### Searching among crystals that contain cobalt for a given formation energy

Among 11 crystals that contain cobalt, we look for one with a formation energy of -0.419 eV/atom, within 0.020 eV/atom. The formation energy is calculated with r2SCAN in the unnamed code for one candidate after another.

For every candidate the mean atomic mass is known beforehand, and we list it below.

| candidate | structure | mean atomic mass (u) |
|---|---|---|
| MgCo6Si5Ge | P-6m2 | 45.5 |
| Ta2NbCo2Cu | I4/mmm | 106.0 |
| CaCo2O4 | Pmmn | 31.7 |
| NbV5CoRh | Pmm2 | 63.7 |
| LaCo2Ge | R-3m | 82.4 |
| TiCo6W | P-6m2 | 73.2 |
| TaCo6W | P-6m2 | 89.8 |
| CoAuSn8 | C222 | 120.6 |
| Ti2CoCu | P2_1/m | 54.6 |
| Ti3Co4Pt | R-3m | 71.8 |
| CoNiSi4 | C2/m | 38.3 |

Earlier results for crystals that contain cobalt show that those with a higher mean atomic mass mostly have a higher formation energy. We use this to guide the choice. The first candidate is Ti3Co4Pt, and its formation energy comes out as -0.365 eV/atom. The result is above the target. We therefore try NbV5CoRh, with a lower mean atomic mass of 63.7 u, and obtain -0.202 eV/atom. The result for NbV5CoRh moved away from the target, against the rule of thumb, so the mean atomic mass is not all that counts. We continue the search. Since we are above the target, we choose a crystal with a lower mean atomic mass. Ti2CoCu, at 54.6 u, gives -0.084 eV/atom. Contrary to the rule of thumb, Ti2CoCu took us further from the target. The mean atomic mass is evidently not the only factor, so we carry on. Since we are above the target, we choose a crystal with a lower mean atomic mass. CoNiSi4, at 38.3 u, gives -0.431 eV/atom. This value is within the tolerance, so this crystal is the one we wanted.